A wanted effective electron mass among crystals that contain selenium: work so far

My aim is a crystal among 8 crystals that contain selenium with an effective electron mass of 0.16 mₑ, give or take 0.02 mₑ. I run r2SCAN calculations in VASP for one candidate after another. Before these calculations, the structures had been relaxed with PBE+D3(BJ).

I start from earlier calculations, which give the minimum direct gap for every candidate:

```
candidate          minimum direct gap (eV)
In6Te3Se2S (Cm)                      0.412
GaIn3Se2S2 (P3m1)                    0.916
Mo2SeS3 (P3m1)                       1.431
MoSe2 (P6_3/mmc)                     1.562
WSeS (R3m)                           1.936
BiSb3Te2Se4 (Pm)                     0.459
SnSe2 (CdI2 type)                    1.220
GaInTeSe (R3m)                       0.761
```

Earlier results for crystals that contain selenium indicate that the effective electron mass tends to be larger when the minimum direct gap is larger, so I chose candidates with this in mind.

First I calculated In6Te3Se2S, and the effective electron mass is 0.08 mₑ. The value is below the target. I therefore chose GaInTeSe, with its larger minimum direct gap of 0.761 eV, and got 0.10 mₑ. Drawing a straight line through the two latest results suggests a minimum direct gap of roughly 1.808 eV. The closest remaining crystal is WSeS, at 1.936 eV, which yields 0.50 mₑ. From a linear estimate over the last two runs, the minimum direct gap should be about 0.937 eV. The closest remaining candidate is GaIn3Se2S2 at 0.916 eV, which gives 0.15 mₑ. This is the crystal I was looking for, so the search ends after four runs.